Problem: which of 11 crystals that contain caesium has a minimum direct gap of 2.78 eV within 0.07 eV? The minimum direct gap is calculated one candidate at a time with r2SCAN in the unnamed plane-wave code.

For each candidate, the volume per atom is available from earlier calculations. The values are these:

```
candidate,volume per atom (Å³)
Cs2ScInBr6 (Fm-3m),38.48
CsPbBr3 (Pnma),38.48
Cs2YCuCl6 (Fm-3m),28.19
Cs3As (Fm-3m),43.31
Cs2S (P6_3/mmc),38.40
Cs2SnCl6 (Fm-3m),32.00
CsCuMoS4 (F-43m),37.64
CsPbI3 (cubic perovskite),50.81
CsRbO2 (Imm2),24.31
Cs6Cl4O (R-3c),39.07
Cs2SnF6 (Fm-3m),21.40
```

Among crystals that contain caesium, a larger volume per atom has in earlier results mostly gone with a smaller minimum direct gap. The choice of candidates follows this rule. The first candidate is Cs2SnCl6, with a minimum direct gap of 3.19 eV. The value is above the target, which calls for a larger volume per atom. Cs2S, at 38.40 Å³, gives 2.80 eV. The tolerance is met, and this crystal is the one looked for. The search took two runs.